# Picking a crystal from films that contain selenium to match a set electron affinity

I want to find, among 15 films that contain selenium, one with an electron affinity of 3.692 eV within 0.050 eV. Each candidate is calculated separately with PBE in VASP 6.6.1. From earlier calculations, the candidates have the following band gaps.

| candidate | crystal structure | film | band gap (eV) |
|---|---|---|---|
| BiSb3Te3Se3(010) | Cm | 4.2 Å | 1.5 |
| Sn4PbSe5(100) | I4/mmm | 4.3 Å | 1.2 |
| MgCdSe2(10-10) | P6_3mc | 7.5 Å | 1.4 |
| PtSnSe4(110) | Imma | 10.9 Å | 0.4 |
| CdSe2(001) | Pa-3 | 13.5 Å | 0.6 |
| Li2Ga2TeSe3(11-20) | – | 8 Å, Te at the surface | 1.2 |
| MgZn4SeS4(11-20) | R3m | 3.9 Å | 3.0 |
| GeSn2Te2Se(11-20) | P3m1 | 8.7 Å | 0.7 |
| Sn5Se3S2(11-20) | R-3m | 8.4 Å | 0.9 |
| Mg3TeSeS(11-20) | P3m1 | 6.4 Å | 2.3 |
| Y2Si2SeO6(110) | – | 11 Å, Se at the surface | 3.9 |
| Cd2SeS(11-20) | – | 8 Å, Se at the surface | 1.8 |
| Zn5Se3S2(100) | I-4m2 | 8.0 Å | 2.0 |
| TlAgSe(010) | Pnma | 9.4 Å | 1.3 |
| Ge2Sn2Te3Se(010) | Cm | 8.6 Å | 0.6 |

Earlier results for films that contain selenium show that those with a larger band gap mostly have a smaller electron affinity. I use this to choose the next candidate. I begin with GeSn2Te2Se(11-20) and get an electron affinity of 3.988 eV. The value is too high, so the next candidate is Sn4PbSe5(100), with a larger band gap of 1.2 eV. It yields 3.519 eV. A linear estimate from the last two results gives a band gap of about 1.0 eV. The closest remaining candidate is Sn5Se3S2(11-20) (0.9 eV), which yields 3.719 eV. This crystal is the answer, and I need no further candidates.